A search of crystals of space group R32 for a specified formation energy

The task was to identify which of 15 crystals of space group R32 has a formation energy of −1.456 eV/atom within 0.100 eV/atom. The formation energy was computed successively for individual candidates with PBEsol in VASP.

Earlier calculations provide the volume per atom for all candidates, as summarised below.

```
candidate  volume per atom (Å³)
Ta2WN3                   10.452
TaV2N3                    9.210
LaSc2TiO6                12.330
SrHfTi2O6                11.437
MgSnO3                   11.314
GaInSe3                  23.370
Na2VNO6                  13.712
RbLiBi2O6                14.005
V2Ga3As3                 16.035
Sc3BiO6                  12.501
VAlSe3                   19.846
PtMo2                    15.064
YScO3                    12.887
Mg3V2As3                 16.846
Ni3SeS                   13.667
```

Among crystals of space group R32, a larger volume per atom has mostly been found together with a higher formation energy in earlier results, and the selection of candidates was guided accordingly.

1. The calculation for GaInSe3, taken first, gives −0.429 eV/atom.
2. As the result exceeds the target, we turned to a crystal with a smaller volume per atom, namely VAlSe3 (19.846 Å³), which yields −0.703 eV/atom.
3. A straight line through the two most recent results meets the target at a volume per atom near 10.161 Å³. The nearest remaining candidate, Ta2WN3 with 10.452 Å³, gives −1.017 eV/atom.
4. To lower the result, we selected a crystal with a smaller volume per atom: TaV2N3, at 9.210 Å³. Its calculation yields −1.362 eV/atom.

With the tolerance met, this crystal is identified as the one sought.